Which biaxial strain in the (0001) plane brings the density of MoS2 (P6_3/mmc) to 5.05 g/cm³, give or take 0.02 g/cm³? The answer comes from PBE+D3(BJ) calculations in GPAW. The data set covers -2, -1, 0, +1 and +2 % and no intermediate settings.

At +2 %, the starting run gives 4.97 g/cm³.

It is known that stretching a crystal usually lowers its density. With the current value too low, the next setting is +1 %, and it gives 5.05 g/cm³.

That result is close enough to 5.05 g/cm³, and the search stops after two runs.